Tuning the volume per atom of KAgTe (P4/nmm) by strain along [100] under uniaxial stress

This section determines the strain along [100] under uniaxial stress for which KAgTe (P4/nmm) has a volume per atom of 29.545 Å³, with a tolerance of 0.010 Å³. The calculations were done with Quantum ESPRESSO at the PBEsol level. Calculations are available only at the following settings: 0, +0.5, +1 and +1.5 %.

A first calculation at 0 % yields 29.298 Å³.

The last value is too low. Because stretching a crystal usually gives it more volume, the search moves to +0.5 %. The result there is 29.396 Å³.

The last step went in the right direction but not far enough, so the next run is at +1 %. It gives 29.464 Å³.

The linear estimate is +1.60 %. The next run is therefore at +1.5 %, and it gives 29.538 Å³.

This meets the target of 29.545 Å³ within the tolerance, and the search stops here.